Here the aim is to find, among 13 films with (0001) faces, one with a surface energy of 0.42 J/m², within 0.07 J/m². The calculations use CHGNet 0.3.0 in the chgnet package and cover one candidate at a time.

For each candidate, the mean nearest-neighbour distance is already known from earlier calculations. The following table gives these values.

\begin{tabular}{lrrr}
\hline
candidate & crystal structure & film & mean nearest-neighbour distance (Å) \\
\hline
Fe3Mo(0001) & P6\_3/mmc & 8.1 Å & 2.4927 \\
Ni(0001) & hcp & 8.0 Å & 2.4655 \\
Si3N4(0001) & P6\_3/m & 4.4 Å & 1.6772 \\
Fe3Co2(0001) & R-3m & 12.3 Å & 2.3890 \\
VSi2(0001) & P6\_422 & 8.4 Å & 2.4799 \\
Ti(0001) & hcp & 9.2 Å & 2.7500 \\
Al(0001) & P6\_3/mmc & 4.6 Å & 2.8378 \\
NbGe2(0001) & P6\_222 & 4.5 Å & 2.6637 \\
Ir(0001) & hcp & 11.1 Å & 2.6777 \\
SiO2(0001) & P3\_221 & 5.5 Å & 1.5793 \\
TaGe2(0001) & P6\_222 & 6.8 Å & 2.6946 \\
Co3Ir(0001) & P6\_3/mmc & 4.1 Å & 2.4538 \\
Mg2Au3(0001) & P-3m1 & 11.2 Å & 2.7433 \\
\hline
\end{tabular}

The choice is guided by earlier results. For films with (0001) faces, those with a larger mean nearest-neighbour distance mostly show a lower surface energy.

The first calculation is for Ti(0001). Its surface energy is 0.63 J/m². This lies above the target. A crystal with a larger mean nearest-neighbour distance is tried next: Al(0001), at 2.8378 Å. The result is 0.43 J/m². The value is close enough to 0.42 J/m². This crystal is therefore the answer.